## Finding a target Debye temperature within crystals of space group C2/m

We search 13 crystals of space group C2/m for one with a Debye temperature of 393 K to within 10 K. Candidates are calculated one after another using PET-OMat-S in UPET 0.3.1.

The table below lists the mean nearest-neighbour distance of the candidates, as obtained in earlier calculations.

| candidate | mean nearest-neighbour distance (Å) |
|---|---|
| Ta6C5 | 2.154 |
| Hf5SnN6 | 2.225 |
| CoNi2Pt | 2.519 |
| Co2NiS4 | 2.245 |
| Co4RuSi10 | 2.302 |
| HfMo2N3 | 2.189 |
| Fe4Co2NiPt | 2.532 |
| ZrTi2N3 | 2.148 |
| Al5Fe2Ni3 | 2.458 |
| CrCoB8 | 1.784 |
| HfNb4N5 | 2.191 |
| MnFe2Co2 | 2.448 |
| FePd3 | 2.647 |

Earlier results for crystals of space group C2/m show a tendency for the Debye temperature to be lower when the mean nearest-neighbour distance is larger. This is used to guide the selection.

Starting with MnFe2Co2, we obtain a Debye temperature of 467 K.

The value exceeds the target, so we turn to a larger mean nearest-neighbour distance and calculate Fe4Co2NiPt (2.532 Å), which yields 357 K.

A straight line through the last two results puts the target at a mean nearest-neighbour distance of about 2.505 Å. Of the crystals left, CoNi2Pt comes nearest, with 2.519 Å, and gives 394 K.

The search thus ends with this crystal, which meets the target within the tolerance.